The question here is at which strain along [001] under uniaxial stress the density of TaVSe4 (Cmmm) reaches 6.70 g/cm³, within 0.01 g/cm³. We answer it with CHGNet 0.3.0 calculations in the chgnet package. Runs can be done at -1.5, -0.75, 0, +0.75 and +1.5 %, but not at any setting in between or beyond.

Our starting point is 0 %, which gives 6.62 g/cm³. Physics helps here: stretching a crystal usually lowers its density. As the current value is too low, we move to -1.5 %. The result is 6.70 g/cm³. This lies within the tolerance, and we stop here after two runs.